Which of 9 crystals of space group F-43m has a mean nearest-neighbour distance of 2.439 Å within 0.020 Å? To answer this, the mean nearest-neighbour distance was calculated candidate by candidate using LDA in VASP. The following table lists the known mean atomic mass of each candidate.

| candidate | mean atomic mass (u) |
|---|---|
| VAlRe2 | 113 |
| TiNbCo4 | 63 |
| AlNi2Au | 85 |
| ZrHgIr4 | 177 |
| NbRuMo2 | 96 |
| YInCu4 | 76 |
| BaSrZrSnO6 | 53 |
| YInAu4 | 165 |
| YInAg4 | 106 |

Earlier results for crystals of space group F-43m show that those with a higher mean atomic mass mostly have a larger mean nearest-neighbour distance. This trend guided the choice of candidates. The search starts with YInAu4, which gives 2.889 Å. Too high. Moving to a lower mean atomic mass, the next candidate is AlNi2Au (85 u), which yields 2.532 Å. Connecting the last two results by a straight line gives a mean atomic mass of about 64 u for the target. The next candidate, TiNbCo4 (63 u), gives 2.436 Å. With this result within the tolerance, the search is complete. It required three runs.